Question: at which biaxial strain in the (0001) plane does the band gap of Se (P3_121) reach 0.21 eV, within 0.02 eV? I answer it with revPBE+D3(BJ) calculations in CP2K 2026.2. I can only run the calculations at -1.2, 0, +1.2 and +2.4 %.

Starting point: +1.2 %, giving 0.44 eV. Too high. With a single run I cannot tell the direction, so I make a second run at 0 %, which gives 0.34 eV. From a straight line through the last two runs the target should lie at about -1.6 %. At -1.2 %, the closest I can use, I get 0.20 eV. Close enough to 0.21 eV. I stop the search after three runs.